We look for a crystal among 8 crystals of space group P-3m1 whose Fermi velocity is 3.1 ×10⁵ m/s, within 0.2 ×10⁵ m/s. The Fermi velocity is calculated with LDA, using ABINIT, for one candidate after the other.

For each candidate we already have the mean nearest-neighbour distance from previous calculations:

```
candidate	mean nearest-neighbour distance (Å)
CuPdSb2	2.651
NiCuSb2	2.541
ZrTaN2	2.215
HfTaN2	2.213
HfMoC2	2.230
TiTaN2	2.143
VMoC2	2.111
CuPtSb2	2.649
```

In earlier results for crystals of space group P-3m1, the mean nearest-neighbour distance and the Fermi velocity mostly rise together, so a larger mean nearest-neighbour distance points to a higher Fermi velocity. This guides the choice.

A first calculation for HfMoC2 gives 3.4 ×10⁵ m/s.

That is too high. Moving to a smaller mean nearest-neighbour distance, we take HfTaN2, whose mean nearest-neighbour distance is 2.213 Å. Its result is 5.0 ×10⁵ m/s.

For HfTaN2, the value moved away from the target, contrary to the rule of thumb. This shows that the mean nearest-neighbour distance does not decide everything, and we continue. Since the result is above the target, we look for a smaller mean nearest-neighbour distance. VMoC2, at 2.111 Å, gives 3.2 ×10⁵ m/s.

The result for VMoC2 is 3.2 ×10⁵ m/s, which meets the target. This ends the search.